Which of 12 crystals that contain oxygen has an elastic constant C44 of 12.4 GPa, to within 3.0 GPa? I answer it with SevenNet-l3i5 in SevenNet 0.13.0, one candidate after another.

We already have the formation energy for every candidate from earlier calculations. They are:

| candidate | structure | formation energy (eV/atom) |
|---|---|---|
| Ba2SrZr3O9 | P4/mmm | -3.218 |
| Na2BeO2 | I4/mmm | -1.798 |
| BaSiO3 | cubic perovskite | -2.425 |
| Sr3PbO | Pm-3m | -1.451 |
| ScInO3 | P3m1 | -2.418 |
| BaCaNb2O6 | P4/mmm | -2.710 |
| NbSnPb2O6 | P4/mmm | -1.641 |
| Sc2AlInO6 | R3 | -2.852 |
| CsLaSb2O7 | P4/mmm | -1.935 |
| Ba2HfNbO6 | P4/mmm | -3.055 |
| Mg8ZnCdO10 | R-3m | -2.376 |
| CuO | P4_2/mmc | -0.589 |

Earlier results for crystals that contain oxygen show that those with a higher formation energy mostly have a lower elastic constant C44, and I use that to guide the choice. Sc2AlInO6 goes first, at 79.2 GPa. Since the result lies above the target, I pick Na2BeO2, whose formation energy is higher at -1.798 eV/atom. It gives 11.9 GPa. This meets the target 12.4 GPa within the tolerance, and the search ends with this crystal.